# Density of crystals of space group R-3m that contain carbon: search for a target value

Which of 12 crystals of space group R-3m that contain carbon has a density of 11.0 g/cm³ within 0.3 g/cm³? Candidates are calculated one after the other with HSE06 in the unnamed code. The table below gives the mean atomic mass for each candidate.

| candidate | mean atomic mass (u) |
|---|---|
| Nb2AlC | 56 |
| TiVC2 | 31 |
| Hf4C3O | 96 |
| HgCN2 | 60 |
| Zr2C | 65 |
| V2AlC | 35 |
| Mn4C3O | 34 |
| V4C3O | 32 |
| TaNbC2 | 74 |
| CdCN2 | 38 |
| V2GaC | 46 |
| ZnCN2 | 26 |

For crystals of space group R-3m that contain carbon, earlier results indicate that a higher mean atomic mass mostly goes with a higher density. The next candidate is chosen on this basis.

First run: TiVC2, with a density of 5.5 g/cm³. Below target. Next is TaNbC2, with a higher mean atomic mass (74 u). Result: 11.2 g/cm³. The crystal therefore matches the target, and no further candidates are needed.